## Locating a wanted basal-plane product of resistivity and mean free path among crystals of space group P-3m1

We look for the crystal among 10 crystals of space group P-3m1 whose basal-plane product of resistivity and mean free path is 7.95 ×10⁻¹⁶ Ω m², within 0.30 ×10⁻¹⁶ Ω m², and calculate the basal-plane product of resistivity and mean free path of one candidate at a time with r2SCAN in the unnamed code. Earlier calculations give the volume per atom of each candidate, as the table below lists.

```
candidate  volume per atom (Å³)
Sc2ZrN3                   11.59
Ti3MoSi2                  14.77
Ti3Al2Mo                  15.94
Ti3Cu2Mo                  14.70
Sc2HfN3                   11.43
Ti3MoGe2                  15.35
Sc2TiN3                   10.63
Ti3CN2                     9.69
Hf3CN2                    11.91
Zr3CN2                    12.41
```

For crystals of space group P-3m1, earlier results link a larger volume per atom to a larger basal-plane product of resistivity and mean free path in most cases, and the search relies on this link. We begin with Sc2TiN3 and obtain 12.47 ×10⁻¹⁶ Ω m². That is too high, so the next candidate has a smaller volume per atom: Ti3CN2, at 9.69 Å³. It gives 7.78 ×10⁻¹⁶ Ω m². The search therefore ends with this crystal, after two runs.